The task is to determine the biaxial strain in the (0001) plane that brings the density of NiAs (NiAs type) to 7.77 g/cm³, allowing a deviation of 0.01 g/cm³. Each run is a PBE calculation in GPAW. Consider only -3, -2, -1 and 0 %, since runs at any other setting are not possible here.

A first calculation at 0 % gives 7.62 g/cm³. The current result is too low. It is known that stretching a crystal usually lowers its density. The search therefore moves to -1 %, which gives 7.70 g/cm³. A linear estimate based on the last two runs gives about -1.9 %. At -2 %, the nearest available setting, the result is 7.78 g/cm³. This lies within the tolerance, and the search ends.